Here, 11 crystals that contain oxygen are candidates, and the task is to find one whose band gap is 0.5 eV, within 0.1 eV. Band gap is calculated for each in turn with PBE+D3 in SIESTA.

From earlier calculations, the formation energy is known for every candidate:

```
candidate,structure,formation energy (eV/atom)
SiGe3As4O2,P1,-0.4372
As2O5,Fdd2,-0.7301
MgZn2CdSi2O8,C2/m,-2.1073
Si3GeAs4O2,P1,-0.5951
As2IBrO2,P4mm,-0.7426
ZnCdSiO4,Imma,-1.8260
MgZnCdO3,Cm,-1.8487
Lu2AlGaO6,R3,-3.0303
SnPbO3,R3c,-1.4790
Si2SnO6,C2,-2.3423
ZnCdP2O6,R3,-1.5293
```

The choice is guided by earlier results for crystals that contain oxygen: those with a higher formation energy mostly have a smaller band gap.

First, As2O5 is calculated, giving 1.8 eV. Too high. Next comes SiGe3As4O2, whose formation energy is higher at -0.4372 eV/atom, and it gives 0.5 eV. The target of 0.5 eV is met by SiGe3As4O2, with 0.5 eV, after two runs.